At what pressure does the volume per atom of CsCl (CsCl type) reach 31.329 Å³, within 0.100 Å³? Calculations with PBEsol in VASP answer this. Calculations can be done for 0, 0.5, 1, 1.5 and 2 GPa and for no other setting.

Start at 0 GPa. This gives 33.739 Å³. So far the result is too high. We know that pressure lowers the volume per atom. That points to 0.5 GPa, which gives 32.895 Å³.

By a linear estimate, the target lies at about 1.43 GPa. The closest available setting is 1.5 GPa, and it gives 31.537 Å³. The step helped but fell short. Continuing to 2 GPa gives 30.969 Å³. No available setting works. The results for 1.5 GPa and 2 GPa straddle the target of 31.329 Å³, yet neither is within the tolerance. We report 1.5 GPa, which gives 31.537 Å³. A linear estimate places the target at about 1.68 GPa.